Among 10 crystals of space group Fm-3m that contain copper, we look for one with a density of states near the Fermi level of 0.275 states/eV per atom, within 0.030 states/eV per atom. The density of states near the Fermi level is calculated with r2SCAN using VASP 6.6.1, for one candidate after another.

The following table shows the volume per atom of the candidates, as found in earlier calculations.

\begin{tabular}{lr}
\hline
candidate & volume per atom (Å³) \\
\hline
Ni7Cu & 10.62 \\
Cu7W & 12.27 \\
Cu3Bi & 15.94 \\
CoCu3 & 11.65 \\
NiCu3 & 11.21 \\
FeCu3 & 11.75 \\
AlCu3 & 12.09 \\
Sr2CuWO6 & 12.46 \\
Cu3Sb & 14.70 \\
FeCu7 & 11.65 \\
\hline
\end{tabular}

Since earlier results for crystals of space group Fm-3m that contain copper show that a larger volume per atom mostly goes with a lower density of states near the Fermi level, we can use the volume per atom to guide the choice.

The search starts with Ni7Cu, which gives 1.103 states/eV per atom. This is above the target. A larger volume per atom should help. Cu3Sb has a volume per atom of 14.70 Å³, and its result is 0.282 states/eV per atom. With this result the search ends: this crystal is the one that was looked for.